# Setting the lattice parameter c of In3TeSeS (Cm) through the pressure

For In3TeSeS (Cm), find the pressure that gives a lattice parameter c of 9.4815 Å, within 0.0300 Å. Method SevenNet-0+D3(BJ), program SevenNet. The settings are limited to 0, 1.5, 3 and 4.5 GPa.

First run at 0 GPa: 9.7616 Å. So far the value is too high. It is known that pressure usually shortens the lattice parameters, so the next run uses 3 GPa and gives 9.3450 Å. A straight line through the last two results points to about 2.0 GPa. 1.5 GPa is the nearest setting and gives 9.4982 Å. That meets the target of 9.4815 Å within tolerance after three runs. Search complete.